The task is to find the biaxial strain in the (001) plane at which BaPCl (Cc) has a band gap of 0.987 eV, within 0.005 eV, using r2SCAN in VASP 6.6.1. Calculations are available only at the following settings: -3, -2, -1 and 0 %.

The run at 0 % comes first and gives 1.059 eV. Because the first setting lay at the limit of the range and the value came out too high, only one side is left to search. The run at -1 % gives 1.024 eV.

A straight line through the two latest runs gives about -2.1 %. Rounded to the nearest setting, -2 %, the run yields 0.985 eV. The result meets the target of 0.987 eV within the tolerance, so no further run is needed. The search took three runs.